Search over biaxial strain in the (100) plane for a set mean nearest-neighbour distance in Si3Ge5Sn2 (I-4m2)

At what biaxial strain in the (100) plane does the mean nearest-neighbour distance of Si3Ge5Sn2 (I-4m2) reach 2.5213 Å, within 0.0020 Å? Calculations with GFN1-xTB in tblite 0.8.0 answer this. No setting other than -1.5, 0, +1.5 and +3 % is open for a run.

First run: 2.5087 Å at 0 %.

A value that is too low calls for a change of setting. It is known that stretching a crystal usually moves its atoms apart. This points to +3 %. With +3 %, the value is 2.5318 Å.

By a straight line through the last two results, the target lies at about +1.6 %. +1.5 % is the nearest setting that can be used. It gives 2.5208 Å.

This lies close enough to the target of 2.5213 Å. The search stops after three runs.